**Dependence of the volume per atom of Ag (fcc) on biaxial strain in the plane normal to [001]**

At which biaxial strain in the plane normal to [001] does the volume per atom of Ag (fcc) come to 17.59 Å³, within 0.03 Å³? This is determined from PBE calculations carried out in the unnamed plane-wave code. The available runs are restricted to -2.4, -1.8, 0 and +4.88 %, and no intermediate settings can be computed.

The initial run is made at 0 % and yields 17.85 Å³. The current value is too high. It is known that stretching a crystal usually gives it more volume. The search therefore moves to -2.4 %, which yields 17.60 Å³. Since this is within the tolerance, the search terminates here, having required two runs.